Finding the biaxial strain in the (010) plane that gives WMo3Te8 (Imm2) the wanted strain normal to the plane

I wanted to find the biaxial strain in the (010) plane at which WMo3Te8 (Imm2) had a strain normal to the plane of -0.553 %, to within 0.100 %, and ran rev-vdW-DF2 calculations in VASP 6.6.1 to find it. The calculations could only be run at -2, -1, +1 and +2 %.

I started at -2 %, which gave 1.056 %. The result so far was too high, and a crystal that is stretched in a plane usually gets thinner across it. That pointed to +1 % as the next setting, which gave -0.509 %. With that run inside the tolerance, the search was complete after two runs.